Let's find, for Si (diamond), the thickness of a hydrogen-capped film with (001) faces at which the electron affinity is 3.55 eV, allowing 0.02 eV either way. The calculations are done with r2SCAN in VASP. Our options for the calculation are 5.4, 6.8, 8.2 and 9.5 Å. Any answer has to be one of these.

We start at 9.5 Å and get 3.73 eV.

Look at where we started: an end of the range, and the value was already too high. Only one direction is left, so we go to 6.8 Å, which gives 3.55 eV.

Close enough to 3.55 eV, and the search ends after two runs.